MACE-MPA-0 calculations in MACE are used to find the biaxial strain in the (0001) plane that gives Ti3Ta3Al2C4 (P-3m1) a volume per atom of 12.7 Å³. A result within 0.1 Å³ counts as a match. Only -1.2, 0, +1.2 and +2.4 % can be used as settings.

First run: 12.9 Å³ at 0 %.

A value that is too high calls for a change of setting. It is known that stretching a crystal usually gives it more volume. This points to -1.2 %. With -1.2 %, the value is 12.7 Å³.

The search ends here, after two runs. The result is within the tolerance.